Question: at which biaxial strain in the (100) plane does the in-plane stress of CsAuBr2Cl (Cm) reach -0.71 GPa, within 0.06 GPa? Calculations with PET-OMat-S+D3(BJ) in UPET answer it. Only the following settings are available: -2, -1, +1 and +2 %.

The search begins at +2 %, with a result of 0.48 GPa. Because more stretching needs more tensile stress and the current value is too high, the next setting to try is +1 %. This yields 0.25 GPa. From the last two runs, a straight line puts the target at about -3.2 %. At -2 % the value is -0.69 GPa. The target was -0.71 GPa. This result is within the tolerance, so the search ends.